This experiment determines, with PBE in VASP 6.6.1, the biaxial strain in the (001) plane at which Zn2SnPb (Pm) has a volume per atom within 0.03 Å³ of 23.42 Å³. No setting other than -2, -1, 0, +1 and +2 % can be used in the runs.

Starting at 0 %, the calculation yields 23.13 Å³.

The current result is too low. It is known that stretching a crystal usually gives it more volume, so the search moves to +2 %, where the value is 23.52 Å³.

Between 0 % and +2 % the result passes the target. The intermediate setting +1 % gives 23.36 Å³.

Settings +1 % and +2 % are neighbours, and the target of 23.42 Å³ lies between their results. Neither result is acceptable. The closest is that for +1 %, namely 23.36 Å³, and linear interpolation between the two suggests the target would be met at about +1.4 %.

For reference, the complete set of runs is given below in the order of execution.

| strain (%) | volume per atom (Å³) |
|---|---|
| 0 | 23.13 |
| 2 | 23.52 |
| 1 | 23.36 |